**Identifying a crystal with a specified density of states near the Fermi level among crystals that contain lanthanum**

The aim is to find which of 10 crystals that contain lanthanum has a density of states near the Fermi level of 0.9 states/eV per atom, within 0.1 states/eV per atom. The density of states near the Fermi level is calculated for one candidate at a time with PBEsol in Quantum ESPRESSO. All structures used here had previously been relaxed with PBE. For all candidates the mean atomic mass is known in advance. The values are:

| candidate | structure | mean atomic mass (u) |
|---|---|---|
| KLaRu2Se6 | P4/mmm | 85.40 |
| La2ScTiO6 | P4/mmm | 46.66 |
| LiLaNi | P-62m | 68.18 |
| LaRu3Si2 | P6/mmm | 83.05 |
| LaZnNi | P-62m | 87.66 |
| LaTaVO6 | P312 | 51.87 |
| La2CrO4 | I4/mmm | 56.26 |
| La2TiFeO6 | P4/mmm | 47.75 |
| La3InC | Pm-3m | 108.71 |
| La3InSi | Pm-3m | 111.93 |

Earlier results for crystals that contain lanthanum show that those with a higher mean atomic mass mostly have a higher density of states near the Fermi level. This was used to guide the choice.

1. The first candidate is La2ScTiO6, with a density of states near the Fermi level of 0.5 states/eV per atom.
2. The result is too low, so a crystal with a higher mean atomic mass is chosen next: LaRu3Si2, with 83.05 u. It gives 0.9 states/eV per atom.

The search ends here, as this crystal fits the target. In total, two runs were made.